Among 13 crystals that contain silver, the aim is to find one whose shear modulus is 9.30 GPa, within 2.00 GPa. Each candidate is calculated in turn with PET-OMAD-S using UPET.

For each candidate, the formation energy is already known from earlier calculations:

| candidate | formation energy (eV/atom) |
|---|---|
| Cu3AgPt2 (Amm2) | -0.036 |
| AlAgSiTe2Se2 (C2) | -0.335 |
| Mg3Cu2Ag3 (C222) | -0.095 |
| CuAg3Ru4 (R-3m) | 0.523 |
| RbAg3Cl4 (Pm-3m) | -0.667 |
| Sr2AgCBr (P4/mmm) | -0.429 |
| Al2GaAg3S6 (P31m) | -0.622 |
| Cu2AgSn (Pmn2_1) | 0.021 |
| ScAg2 (I4/mmm) | -0.332 |
| La2Al6AgAu (P4mm) | -0.503 |
| Ag4Au (R-3m) | -0.017 |
| CsRbAg4I6 (Amm2) | -0.762 |
| MgAg6Cl8 (Fm-3m) | -0.718 |

The choice is guided by a trend seen in earlier results for crystals that contain silver: those with a higher formation energy mostly show a higher shear modulus. The calculation for CsRbAg4I6, the first candidate, gives 5.02 GPa. That is too low, so a crystal with a higher formation energy comes next: RbAg3Cl4, whose formation energy is -0.667 eV/atom. It gives 10.12 GPa. This is the crystal the search was looking for, found after two runs.